### Determination of the biaxial strain in the (001) plane that sets the volume per atom of TaO2F (P4_2/mmc)

The aim is to find the biaxial strain in the (001) plane at which TaO2F (P4_2/mmc) has a volume per atom of 14.9 Å³, within 0.1 Å³. The volume per atom is calculated with PBE in Quantum ESPRESSO 7.5. For this search, runs are limited to -3, -1.5, 0, +1.5 and +3 %.

The search starts at 0 %, which gives 15.4 Å³. So far the result is too high. It is known that stretching a crystal usually gives it more volume. The next setting is therefore -3 %, and it yields 14.5 Å³.

A straight line through the two latest results gives about -1.7 %. The nearest setting that can be used is -1.5 %. It gives 14.9 Å³. The run at -1.5 % gives 14.9 Å³, which meets the target of 14.9 Å³. The search is complete after three runs.

All runs are collected in the following table in chronological order.

```json
[
  {"strain (%)": 0, "volume per atom (Å³)": 15.4},
  {"strain (%)": -3, "volume per atom (Å³)": 14.5},
  {"strain (%)": -1.5, "volume per atom (Å³)": 14.9}
]
```